We looked for a crystal with a quasiparticle mass enhancement of 1.946, give or take 0.020, among 10 crystals that contain vanadium. Candidates were calculated one by one with PBEsol+DMFT in w2dynamics 1.1.5 on the bands of Quantum ESPRESSO 7.5. The crystal structures were relaxed with rVV10 before these calculations. DMFT describes the paramagnet at 600 K.

Here is the maximum instantaneous d-shell moment for each candidate, taken from earlier calculations.

```
candidate         max. instantaneous moment of a d shell (μB)
TiVS4 (P-3m1)                                           1.873
HfVSe4 (P-3m1)                                          2.039
ZrVS4 (P-3m1)                                           1.917
HfVS4 (P-3m1)                                           1.910
VPt2S6 (C2/m)                                           1.935
VS2 (P6_3mc)                                            1.838
VSe2 (CdI2 type)                                        1.946
HfVSe2S2 (P-3m1)                                        1.984
HfVSe2S2 (P3m1)                                         1.986
VTe2 (CdI2 type)                                        2.208
```

Since earlier results for crystals that contain vanadium show a larger maximum instantaneous d-shell moment mostly going with a larger quasiparticle mass enhancement, the search follows that pattern when choosing candidates.

1. Starting with HfVSe4, we get 2.017.
2. The result is above the target, so the next candidate should have a smaller maximum instantaneous d-shell moment. HfVSe2S2 (P3m1), with 1.986 μB, comes out at 1.945.

That fits, so the search stops with this crystal.